Target: a band gap of 0.596 eV for Ga3As2P (P3m1), with a tolerance of 0.010 eV. The setting to vary is the biaxial strain in the (0001) plane, and the calculations use PBE in SIESTA 5.4.2. The settings available for the runs are -1.5, -0.75, 0, +0.75 and +1.5 %, and no others.

At +1.5 %, the first result is 0.416 eV. The value from the first run, made at the extreme setting, is too low. With only one direction left, we take +0.75 % next. The result is 0.527 eV. Following a straight line through the two latest results, the target should lie near +0.28 %. The run at 0 %, the nearest setting, gives 0.595 eV. The value lies within the tolerance of the target, so no further runs are needed.